## Search over biaxial strain in the (10-10) plane for the minimum direct gap of Ga2AsP (P3m1)

Target for Ga2AsP (P3m1): minimum direct gap of 1.10 eV, tolerance 0.02 eV. The setting varied is biaxial strain in the (10-10) plane. Calculations use r2SCAN+D3(BJ) in VASP 6.6.1. The available settings are -3, -2, -1 and 0 %, and no others can be run.

First run at 0 % gives 1.30 eV.

Run one sat at the edge of the available settings and came out too high. With one side left to search, -1 % is next. Result: 1.21 eV.

A straight line through the last two runs reaches the target near -2.2 %. Nearest available setting -2 % gives 1.09 eV.

This is within tolerance of the target, so the search ends.